## Finding the share of Te replaced by S that gives Bi2Te3 (single layer) a chosen electron affinity

At which share of Te replaced by S does the electron affinity of Bi2Te3 (single layer) reach 5.274 eV, within 0.030 eV? Calculations with PBE in VASP answer this. Runs are possible only at 0, 50, 83.3 and 100 %.

The search starts at 50 %. The result is 5.063 eV.

The result is too low, and one run cannot show the direction. So the next run is at 83.3 %, which gives 5.276 eV.

The result is close enough to the target. No further runs are needed.

Interpolated between the runs, the setting for exactly 5.274 eV is about 83.0 %.